Locating the strain along [100] under uniaxial stress that sets the transverse strain of Au4Pb2SbP3 (Cm)

The aim was to find the strain along [100] under uniaxial stress that brings the transverse strain of Au4Pb2SbP3 (Cm) to -0.3 %, within 0.1 %. The calculations used PET-MAD-S 1.6 in UPET. Calculations are available only at -2, -1, +1 and +2 %.

We started at -2 % and obtained 0.7 %. So far the result is too high. It is known that a crystal that is stretched in one direction usually shrinks across it. The search therefore moves to +1 %. There the value is -0.3 %. This lies within the tolerance of the target value. No further runs are needed.